For WMoSe4 (P-6m2), I'm looking for the biaxial strain in the (0001) plane that gives a mean nearest-neighbour distance of 2.5420 Å ± 0.0010 Å, using PBE+D3(BJ) in VASP. Calculations were possible at -1, 0, +1 and +2 %, and at no other settings.

Starting point 0 %, result 2.5319 Å. The value so far is too low. Since stretching a crystal usually moves its atoms apart, the next run goes to +1 %, which gives 2.5382 Å. A straight line through the last two runs reaches the target at about +1.6 %. The nearest available setting is +2 %, which gives 2.5450 Å. No setting hits the target. +1 % and +2 % are neighbours and their results bracket 2.5420 Å, yet both fall outside the tolerance. Best of the two is +2 % at 2.5450 Å. Interpolating linearly, the target would be reached near +1.6 %.